The density of FeCoSi (P-3m1) is to be brought to 7.336 g/cm³, within 0.020 g/cm³, by choice of the biaxial strain in the (0001) plane. Runs at several settings are calculated with PBE in VASP. The runs are restricted to -1.2, 0, +1.2 and +2.4 %.

A first run at 0 % gives 7.231 g/cm³. It is known that stretching a crystal usually lowers its density. With the current value too low, the search was therefore moved to -1.2 %, which gave 7.349 g/cm³.

Since the tolerance is satisfied, the search stops at this point, after two runs. Interpolation between the runs places exactly 7.336 g/cm³ at about -1.07 %.